Here we're looking for the pressure that gives CaSi (Cmcm) a lattice parameter b of 10.63 Å, within 0.02 Å. The calculations are done with PBE in GPAW. Keep in mind that the choices are 0, 2, 4, 6 and 8 GPa. We can't do a run at any other setting.

We start at 0 GPa and get 10.77 Å. So far the result is too high. The physics helps here: pressure usually shortens the lattice parameters. Following that, we pick 2 GPa, which comes out at 10.64 Å. That's within the tolerance of the target, so we can stop here.